**Screening crystals of space group R32 for a target band gap**

We want to find, among 13 crystals of space group R32, one whose band gap is 2.0 eV to within 0.2 eV. Each candidate is calculated in turn with r2SCAN+D3(BJ)-ATM in the unnamed code. The table below collects the volume per atom for every candidate, taken from earlier calculations.

| candidate | volume per atom (Å³) |
|---|---|
| GaInO3 | 11.08 |
| GaInS3 | 20.00 |
| BaTiAl2O6 | 10.69 |
| LaScAl2O6 | 10.20 |
| GaInSe3 | 23.39 |
| LaAl2BiO6 | 10.77 |
| LaLuAl2O6 | 10.38 |
| LaLuGa2O6 | 11.22 |
| GaIn3O6 | 11.89 |
| GaInTe3 | 29.90 |
| BaHfAl2O6 | 10.74 |
| BaZrAl2O6 | 10.77 |
| Ag5Sn | 17.97 |

Among crystals of space group R32, a larger volume per atom has mostly gone together with a smaller band gap in earlier results. We use this to choose the next candidate.

1. The first candidate is BaZrAl2O6, and its band gap comes out as 3.5 eV.
2. Because the result is too high, we choose Ag5Sn next, whose volume per atom of 17.97 Å³ is larger. Its value is 0.0 eV.
3. A straight line through the last two results puts the target at a volume per atom of about 13.86 Å³. Of the remaining candidates, GaIn3O6 comes nearest with 11.89 Å³, and it gives 2.0 eV.

Since the result agrees with the target value, 2.0 eV, within the tolerance, this is the crystal we wanted.